## Searching among crystals of two elements for a given mean nearest-neighbour distance

Among 8 crystals of two elements, we look for one whose mean nearest-neighbour distance comes to 2.5244 Å, allowing 0.0200 Å. The mean nearest-neighbour distance is obtained with GFN1-xTB in tblite, candidate by candidate.

The table below lists the mean atomic mass of each candidate, which is already known.

```
candidate  structure  mean atomic mass (u)
NbW7           Im-3m                 172.5
BP           WC type                  20.9
SiGe3          P-4m2                  61.5
AgC12         P6/mmm                  19.4
GeSn            Iba2                  95.7
Ge7Sn5            R3                  91.8
Si6Sn            R3m                  41.0
Bi2Se3          Pnma                 131.0
```

Among crystals of two elements, a higher mean atomic mass has mostly gone together with a larger mean nearest-neighbour distance in earlier results, and the search makes use of this.

1. The first candidate is Bi2Se3, whose mean nearest-neighbour distance comes out at 2.7255 Å.
2. Above the target as it is, this result calls for a crystal with a lower mean atomic mass. The choice falls on GeSn, with 95.7 u, which gives 2.5119 Å.

With this result inside the tolerance, the search among the crystals stops here.